**Which of the crystals that contain scandium has the wanted formation energy**

The task is to find which of 9 crystals that contain scandium has a formation energy of -1.87 eV/atom, give or take 0.07 eV/atom. Each candidate is calculated in turn with r2SCAN, using VASP 6.6.1.

For each of the candidates, the mean nearest-neighbour distance is known from previous calculations:

```
candidate,structure,mean nearest-neighbour distance (Å)
KScNb2O6,Amm2,2.076
LaSc3Bi2O9,Cm,2.157
Mg4ScAlO7,P6_3/mmc,1.941
K3ScCl6,Fm-3m,2.789
ScAu3,P6_3/mmc,2.929
Sc2InP3,P-6m2,2.690
ScTaPb2O6,C2/m,2.129
Sc2CdS4,spinel,2.546
YSc2InN4,Pmm2,2.279
```

Earlier results for crystals that contain scandium show that those with a larger mean nearest-neighbour distance mostly have a higher formation energy as well. This trend guides the choice among the candidates.

First in line is LaSc3Bi2O9, with a result of -2.85 eV/atom. The result is below the target. Turning to a crystal with a larger mean nearest-neighbour distance, we pick Sc2CdS4 (2.546 Å) and get -1.83 eV/atom. The value now falls within the accepted range around the target, so this is the crystal the search was after.